# Matching a wanted maximum zone-centre phonon frequency without LO shift within crystals of space group I-4m2 that contain germanium

We search 9 crystals of space group I-4m2 that contain germanium for a maximum zone-centre phonon frequency without LO shift of 385.2 cm⁻¹, within 20.0 cm⁻¹. Each candidate is calculated in turn with MACE-MPA-0 in MACE.

The table below gives the mean nearest-neighbour distance of every candidate. These values come from earlier calculations.

<table>
<tr><th>candidate</th><th>mean nearest-neighbour distance (Å)</th></tr>
<tr><td>HfTiSiGeO8</td><td>1.7574</td></tr>
<tr><td>Si2Ge</td><td>2.3918</td></tr>
<tr><td>Sc2GeSe4</td><td>2.6907</td></tr>
<tr><td>Sc2GeS4</td><td>2.5672</td></tr>
<tr><td>LaFePtGe2</td><td>2.6350</td></tr>
<tr><td>HfSi4Ge2C3</td><td>2.0353</td></tr>
<tr><td>SrFePdGe2</td><td>2.6451</td></tr>
<tr><td>InGeSbS4</td><td>2.6091</td></tr>
<tr><td>Sc2GeTe4</td><td>2.9204</td></tr>
</table>

Earlier work on crystals of space group I-4m2 that contain germanium shows a trend. A larger mean nearest-neighbour distance mostly comes with a lower maximum zone-centre phonon frequency without LO shift. The next candidate is chosen with this in mind.

The first candidate is Sc2GeTe4. Its maximum zone-centre phonon frequency without LO shift comes out at 185.9 cm⁻¹. The result is too low. We turn to a smaller mean nearest-neighbour distance and choose LaFePtGe2 (2.6350 Å). It yields 203.8 cm⁻¹. Since the result is too low, Si2Ge comes next. Its mean nearest-neighbour distance of 2.3918 Å is smaller. The calculation gives 393.1 cm⁻¹. This meets the target of 385.2 cm⁻¹, so the search ends here.